The target is a maximum zone-centre phonon frequency without LO shift of 586 cm⁻¹, within 30 cm⁻¹, among 10 crystals that contain zinc. Each candidate is calculated in turn with MACE-MPA-0+D3(BJ), using MACE. Below, the candidates appear with their mean atomic mass, which is known in advance.

| candidate | structure | mean atomic mass (u) |
|---|---|---|
| ZnCdH4O4 | P2/m | 25 |
| ZnHgS2 | P6_3mc | 83 |
| La2ZnPbO6 | P4/mmm | 65 |
| ZnSe | wurtzite | 72 |
| ZnSn3O4 | P4mm | 61 |
| ZnSe | zinc blende | 72 |
| MgZnI4 | P2/m | 100 |
| Cs2ZnS2O6 | R-3m | 45 |
| Mg3Zn2CdO6 | P3m1 | 34 |
| Zn2Be3Cd2S7 | R3m | 43 |

Earlier results for crystals that contain zinc show that those with a higher mean atomic mass mostly have a lower maximum zone-centre phonon frequency without LO shift. This guides the choice among the candidates.

Starting with ZnCdH4O4 gives 3715 cm⁻¹. Too high a value calls for a higher mean atomic mass. The candidate MgZnI4, with 100 u, is calculated next and gives 243 cm⁻¹. The value is below the target. A candidate with a lower mean atomic mass, ZnHgS2 at 83 u, gives 323 cm⁻¹. From a linear estimate the target lies near a mean atomic mass of 27 u. Among the candidates left, Mg3Zn2CdO6 at 34 u is closest. It returns 602 cm⁻¹. Here the crystal that was looked for is found, and no further candidates are needed.